### Matching a set refractive index within a group of crystals that contain lithium

We search 13 crystals that contain lithium for a refractive index of 1.4, within 0.1. Each candidate needs its own calculation. These use PBEsol in Quantum ESPRESSO.

Previous calculations provide the minimum direct gap for all candidates. They are listed in the following table.

```
candidate             minimum direct gap (eV)
Li3VO4 (Pmn2_1)                         4.099
Li2TiO3 (Immm)                          2.419
LiAlTe2 (I-42d)                         2.197
LiHS (Ama2)                             3.226
SrLi4Se2I2 (P4/mmm)                     2.005
LiBr (CsCl type)                        3.729
LiTeH (Pmc2_1)                          1.793
BaLiTeF (P4/nmm)                        2.531
LiF (rock salt)                         9.141
LiZnP (half-Heusler)                    1.651
Li2SiO3 (Cmc2_1)                        5.555
LiAsO3 (R-3)                            3.698
LiI (CsCl type)                         2.153
```

For crystals that contain lithium, earlier results link two properties. A larger minimum direct gap mostly comes with a lower refractive index. We pick candidates with this in mind. The first candidate is LiAlTe2. Its refractive index comes out as 2.5. The last result is too high. We therefore try Li2SiO3, whose minimum direct gap of 5.555 eV is larger. This gives 1.6. This is too high. So we pick a crystal with a larger minimum direct gap: LiF, with 9.141 eV. It gives 1.4. The value agrees with 1.4 within the tolerance. So this crystal is the one we wanted.